## Finding the strain along [100] under uniaxial stress that gives B3AsP2 (I-4m2) the wanted uniaxial stress

This page tracks a search: what strain along [100] under uniaxial stress brings the uniaxial stress of B3AsP2 (I-4m2) to −2.552 GPa, to within 0.200 GPa? The calculations use MACE-MPA-0+D3(BJ) in MACE. The workflow accepts only -1, -0.5, +0.5 and +1 % as settings, so the answer has to come from this list.

Starting at +1 %, we obtain 2.426 GPa.
So far the result is too high. We know that more stretching needs more tensile stress, so the next run uses −0.5 % and gives −1.201 GPa.
A straight line through the last two runs reaches the target at about −1.06 %. The nearest available setting is −1 %, which gives −2.430 GPa.
With this result inside the tolerance, the search is complete.